**Finding the strain along the line at right angles to a shortest lattice vector under uniaxial stress that gives W2MoS6 (single layer) a wanted electron affinity**

For W2MoS6 (single layer), we look for the strain along the line at right angles to a shortest lattice vector under uniaxial stress that brings the electron affinity to 4.02 eV, within 0.01 eV. Each setting is calculated with PBEsol, using GPAW. The available settings are 0, +0.8, +1.6 and +2.4 %. Runs at other values are not possible.

A first calculation at 0 % gives 3.97 eV.

Next run: +1.6 %, which gives 4.07 eV. It was chosen because the first run used a setting at one end of the range and gave too low a value, so all remaining candidates lie on one side.

Drawing a straight line through the last two points puts the target near +0.80 %. We run at +0.8 %, the closest setting, and get 4.02 eV.

With 4.02 eV at +0.8 %, the target is met. In total three runs were made.